At which biaxial strain in the (100) plane does the density of TiNbSi4 (F222) reach 4.73 g/cm³, within 0.01 g/cm³? Calculations with MACE-MPA-0 in MACE answer this. Calculations are available only at the following settings: 0, +0.5, +1 and +1.5 %.

At 0 %, the first calculation gives 4.83 g/cm³. The value so far is too high. Since stretching a crystal usually lowers its density, the next setting should lie on the side this indicates, so we try +0.5 %. It gives 4.80 g/cm³. From a straight line through the two most recent results, the target lies at about +1.67 %. So the next run is at +1.5 %, the nearest available setting. It gives 4.73 g/cm³. This is within the tolerance of the target, so the search ends here.

All the runs discussed so far appear in the table below, listed in the order they were done.

```json
[
  {"strain (%)": 0, "density (g/cm³)": 4.83},
  {"strain (%)": 0.5, "density (g/cm³)": 4.80},
  {"strain (%)": 1.5, "density (g/cm³)": 4.73}
]
```